**Tuning the change in volume per atom of AlCo (CsCl type) through the pressure**

The task is to determine the pressure that brings the change in volume per atom of AlCo (CsCl type) to -2.9 % ± 0.3 %, by calculations with revPBE in SIESTA. Results can be obtained at 5, 10, 15 and 20 GPa, but not at intermediate settings.

At 10 GPa, the starting point, the result is -5.2 %. The result lies below the target. To learn which way to move, a second run is made at 5 GPa. It gives -2.7 %. This meets the tolerance. The search is complete.